For TiZnO3 (R-3), the biaxial strain in the (0001) plane that gives a maximum zone-centre phonon frequency without LO shift of 680.2 cm⁻¹ within 2.0 cm⁻¹ is determined with r2SCAN+D3(BJ)-ATM, using the unnamed plane-wave code. The available settings are limited to -1.2, 0, +1.2 and +2.4 %.

The search is started at 0 %, where 709.5 cm⁻¹ is obtained. A second run at +1.2 % is needed, because the first value is too high and one run gives no direction. It yields 694.0 cm⁻¹. By linear estimate, the target should be reached at about +2.3 %. The next run is therefore made at +2.4 %, which gives 678.9 cm⁻¹. This is within the tolerance, and the search ends after three runs.